# Tuning the formation energy of AlGa5P6 (Pm) by share of Ga replaced by In

Task: find the share of Ga replaced by In at which the formation energy of AlGa5P6 (Pm) reaches -0.312 eV/atom, within 0.008 eV/atom. Calculations with PBE in VASP answer this. The answer must come from runs at 0, 40, 60, 80 and 100 %, since these are the only settings that can be computed.

At 60 %, the result is -0.340 eV/atom.

Below target, direction unknown. Next run at 80 %: -0.311 eV/atom.

The target is met within the tolerance, which ends the search.